The electron affinity is to be calculated, candidate by candidate, for 15 films with (110) faces until one matches 3.0 eV within 0.1 eV. All runs use r2SCAN+rVV10 in VASP 6.6.1. Prior relaxation of the structures used r2SCAN. Previous calculations provide the following values of band gap for the candidates:

| candidate | crystal structure | film | band gap (eV) |
|---|---|---|---|
| Rb2ICl(110) | P4/mmm | 14.6 Å | 4.1 |
| MgSiAs2(110) | I-42d | 6.3 Å | 0.6 |
| LaVO4(110) | I4_1/amd | 10.5 Å | 3.2 |
| PbSe(110) | rock salt | 13.2 Å | 1.2 |
| ZrSiO4(110) | I4_1/amd | 9.4 Å | 4.7 |
| BN(110) | zinc blende | 3.8 Å | 1.0 |
| Mg2SeS(110) | P4/mmm | 5.3 Å | 3.4 |
| AlN(110) | zinc blende | 6.2 Å | 3.0 |
| PbTe(110) | rock salt | 9.1 Å | 1.2 |
| GeO2(110) | rutile | 15.6 Å | 2.1 |
| BiVO4(110) | I4_1/amd | 7.7 Å | 2.4 |
| BP(110) | zinc blende | 9.6 Å | 0.7 |
| ZnS(110) | zinc blende | 3.8 Å | 3.3 |
| BeSnAs2(110) | I-42d | 15.8 Å | 0.6 |
| CdSe(110) | zinc blende | 8.6 Å | 1.7 |

For films with (110) faces, a smaller electron affinity has mostly been found together with a larger band gap, and the selection relies on this.

Starting with BP(110), we obtain an electron affinity of 5.1 eV.

Too high: the next candidate needs a larger band gap. AlN(110), at 3.0 eV, yields 3.0 eV.

No further candidates need to be examined, since this crystal meets the tolerance.